One by one, 10 crystals of space group Pmm2 that contain sulfur are calculated with GLLB-SC in GPAW, with the goal of finding a minimum direct gap of 3.88 eV within 0.07 eV. The geometries were taken from an earlier relaxation with r2SCAN. The following table gives the mean atomic mass, already available for all candidates.

```
candidate,mean atomic mass (u)
CdPbSeS,107.7
Mg2ZnHgTe3S,91.2
ZnCdSeS,72.2
MgCdSeS,61.9
MgPbSeS,85.6
HgPbSeS,129.7
Pb8Se5S3,134.3
ZnPbSeS,95.9
YAgTeS,89.1
MgZn5S6,45.3
```

Among crystals of space group Pmm2 that contain sulfur, a higher mean atomic mass has mostly gone together with a smaller minimum direct gap in earlier results, and the search makes use of this.

The search starts with MgPbSeS, whose minimum direct gap is found to be 2.76 eV.

Being below the target, this result leads us to MgZn5S6, which has a lower mean atomic mass of 45.3 u. The calculation returns 3.91 eV.

The search thus ends with this crystal, which matches the target of 3.88 eV within the tolerance. In total it took two runs.